# Locating the biaxial strain in the (0001) plane at which Ta4CoRuMo2 (R-3m) attains a target density

We determine the biaxial strain in the (0001) plane at which the density of Ta4CoRuMo2 (R-3m) reaches 13.85 g/cm³ to within 0.03 g/cm³, using MACE-MPA-0 calculations in MACE. The search is restricted to the discrete settings -2, -1, 0, +1 and +2 %.

A first run is performed at -1 % and gives 14.14 g/cm³. The present value is too high. Because stretching a crystal usually lowers its density, the appropriate next setting is 0 %, and this yields 14.00 g/cm³. From a linear estimate through the last two points, the target should lie at roughly +1.1 %. At +1 %, the closest available setting, we obtain 13.86 g/cm³. The target is reproduced within the tolerance, and the search terminates at this point.